I looked for a crystal among 12 lead-doped crystals with a change in volume per atom of 2.44 %, give or take 0.07 %. Each candidate was calculated in turn with PBEsol in VASP.

For each candidate, the distance to the site's neighbours from earlier calculations is as follows.

| candidate | crystal structure | defect | mean distance to neighbours (Å) |
|---|---|---|---|
| PrInPt4 | F-43m | Pb-doped, cell of 24 atoms | 3.19 |
| Ca2AlCd2As | P-6 | Pb-doped, cell of 36 atoms | 3.09 |
| Cu2Sb | P4/nmm | Pb-doped, cell of 24 atoms | 2.81 |
| ZrHfN2 | P-6m2 | Pb-doped, cell of 36 atoms | 2.48 |
| La4InTe3 | I4/mmm | Pb-doped, cell of 32 atoms | 3.22 |
| InBi | zinc blende | Pb-doped, cell of 32 atoms | 3.02 |
| ScN | P6_3/mmc | Pb-doped, cell of 32 atoms | 2.32 |
| AlGaIn2O6 | P-6m2 | Pb-doped, cell of 40 atoms | 2.17 |
| Cr2AlC | P6_3/mmc | Pb-doped, cell of 32 atoms | 2.78 |
| Sc3GaIn2N6 | P3m1 | Pb-doped, cell of 36 atoms | 2.41 |
| LuScB2S6 | R-3 | Pb-doped, cell of 40 atoms | 2.79 |
| GaCo3SnS2 | R-3m | Pb-doped, cell of 28 atoms | 2.73 |

Earlier results for lead-doped crystals show that those with a larger distance to the site's neighbours mostly have a smaller change in volume per atom. I used this to guide the choice. The first candidate is Pb-doped Ca2AlCd2As, and its change in volume per atom comes out as 1.26 %. Below the target, so I went to a smaller distance to the site's neighbours. Pb-doped GaCo3SnS2 (2.73 Å) gives 2.21 %. Too low. I moved to Pb-doped ZrHfN2, whose distance to the site's neighbours is smaller at 2.48 Å, and got 2.41 %. This crystal fits the target within the tolerance, and I stopped the search after three runs.